**A worked example: biaxial strain in the (001) plane and the band gap of SiS2 (I-42d)**

For SiS2 (I-42d), we look for the biaxial strain in the (001) plane that gives a band gap of 2.625 eV (within 0.010 eV). Calculations with PBEsol in FLEUR MaX-R8.1 will tell us. Runs are possible at -4.5, -3, -1.5 and 0 %, and at no other setting.

We begin with a run at −3 %. It returns 2.705 eV. The result lies above the target. One run gives no direction, so we test 0 %. That gives 2.902 eV. Draw a straight line through the last two runs. It reaches the target at about −4.2 %. The nearest available setting is −4.5 %. It gives 2.620 eV. This is close enough to the target of 2.625 eV. We stop here.

The runs above are summarised below. Read the table from top to bottom to follow the order of work.

```
strain (%)  band gap (eV)
−3                  2.705
0                   2.902
−4.5                2.620
```